We sought the biaxial strain in the (001) plane at which the strain normal to the plane of SiGe (zinc blende) reaches -0.410 %, within 0.080 %, using PBEsol calculations in Quantum ESPRESSO. Runs can be carried out only at -1, -0.5, +0.5 and +1 %, with no intermediate settings.

The first run, at +1 %, gives -0.761 %. With the current value too low, the choice of the next setting follows from the fact that a crystal that is stretched in a plane usually gets thinner across it. Accordingly, -0.5 % is calculated next and yields 0.379 %.

From a straight line through the last two points, the target should lie at roughly +0.54 %. The run at +0.5 %, the nearest setting available, yields -0.379 %. The value is within the tolerance, which ends the search.